Looking for the pressure that puts the mean nearest-neighbour distance of Hf3Ti3C4 (P3m1) at 2.1329 Å to within 0.0020 Å, using r2SCAN calculations in GPAW 26.7.0. The available settings are limited to 0, 4, 8, 12 and 16 GPa, and the answer must be sought among these.

First run at 8 GPa: 2.1428 Å.

With the value too high and knowing that pressure usually brings the atoms closer together, we step over to 16 GPa. That run gives 2.1235 Å.

From a straight line through the two latest results, the target should be near 12.1 GPa. At 12 GPa, the closest option, the result is 2.1328 Å.

Close enough to 2.1329 Å, so we're done.